### Finding the biaxial strain in the (001) plane at which ZrTiPb2O6 (P4mm) reaches a target density

To answer at which biaxial strain in the (001) plane the density of ZrTiPb2O6 (P4mm) reaches 7.366 g/cm³ within 0.010 g/cm³, runs with PBE in the unnamed plane-wave code are carried out. Within this work, runs are possible at -3, -2, -1 and 0 % and at no other settings.

A first run is made at -1 % and gives 7.453 g/cm³. Since the value is too high and one run alone cannot show the direction, a second run follows at -2 %, giving 7.369 g/cm³. The tolerance is satisfied at this point, which concludes the search.